### A search among crystals of space group P2/m for a chosen Debye temperature

Among 11 crystals of space group P2/m, we look for a Debye temperature of 538.14 K, within 10.00 K. Calculations with SevenNet-0 in SevenNet test the candidates one after another.

We start from earlier calculations. They give the following volume per atom for the candidates.

```
candidate    volume per atom (Å³)
MnFeNiPt                   12.092
TiTa7                      18.157
In6Co2CuAu3                20.747
HfMo3N4                    10.448
Hf2TiVO8                   11.629
Al5CoCu3                   15.463
Cu5Pt3                     13.500
Fe2NiPt3                   13.745
Sn4TeSeS2                  27.559
Fe2Ni4CuPt                 11.826
MgCdB4C4                   10.336
```

Among crystals of space group P2/m, a larger volume per atom mostly goes with a lower Debye temperature. Earlier results show this. We use it to pick the next candidate.

1. First up: Fe2NiPt3, with a Debye temperature of 256.33 K.
2. That is too low. So a crystal with a smaller volume per atom comes next: MgCdB4C4, whose volume per atom is 10.336 Å³. It gives 563.29 K.
3. Next comes a linear estimate: a volume per atom of about 10.615 Å³. That points to HfMo3N4, whose volume per atom is 10.448 Å³. It gives 534.28 K.

That is close enough to 538.14 K. The search ends after three runs.